The search covers 11 crystals that contain gallium, with a target band gap of 3.912 eV and a tolerance of 0.100 eV. Calculations are made with LDA in SIESTA, one candidate at a time. The calculations were based on structures previously relaxed with PBE.

Each candidate is listed below together with its known mean atomic mass.

| candidate | mean atomic mass (u) |
|---|---|
| Ga3InSb4 (R3m) | 101.4 |
| AlGaSbP (R3m) | 62.4 |
| Y2Sc2GaN5 (R3m) | 40.7 |
| Al2GaInO6 (P-3m1) | 33.5 |
| GaIn2N3 (Cmc2_1) | 56.9 |
| Y2GaInO6 (P-6m2) | 45.8 |
| Ga3AlN4 (C2/m) | 36.5 |
| AlGaB2N4 (Pm) | 21.8 |
| Al2GaAs2N (Imm2) | 47.9 |
| GaAuSe2 (I-42m) | 106.2 |
| GaNi5Hg4 (P4/m) | 116.6 |

The choice is guided by a trend seen in earlier results for crystals that contain gallium: as the mean atomic mass rises, the band gap mostly falls.

First, Al2GaInO6 is calculated. Its band gap is 2.381 eV. Since the value is too low, AlGaB2N4 is calculated next for its lower mean atomic mass of 21.8 u. The result is 3.843 eV. The search among the crystals ends here, since this one fulfils the condition.